**Identifying, among crystals that contain oxygen, a crystal with the required band gap**

Which of 9 crystals that contain oxygen attains a band gap of 7.15 eV, within a tolerance of 0.20 eV? Candidates are calculated in turn, at the HSE06 level in the unnamed code. All structures had been relaxed beforehand at the r2SCAN level. The table below gives the mean atomic mass of each candidate, which is known in advance.

| candidate | structure | mean atomic mass (u) |
|---|---|---|
| ZnO | P4_2/mnm | 40.69 |
| SrLaNb2O6 | I-42m | 50.83 |
| ScIn2Cu3O6 | C2/m | 46.77 |
| HfTi3O8 | C222 | 37.51 |
| K2GaBO4 | F-43m | 27.84 |
| SrTiBi2O6 | P4/mmm | 64.94 |
| Al2O3 | Pna2_1 | 20.39 |
| ZrRuPb2O6 | Fm-3m | 70.27 |
| AlBiO3 | I4/mcm | 56.79 |

Which candidate to try is decided with reference to crystals that contain oxygen, for which earlier work shows that a higher mean atomic mass is mostly accompanied by a smaller band gap.

We begin with K2GaBO4, which gives 5.17 eV.

This is too low, so a crystal with a lower mean atomic mass is taken next: Al2O3, whose mean atomic mass is 20.39 u. It gives 7.01 eV.

This is the crystal that was looked for, and no further candidates need be examined.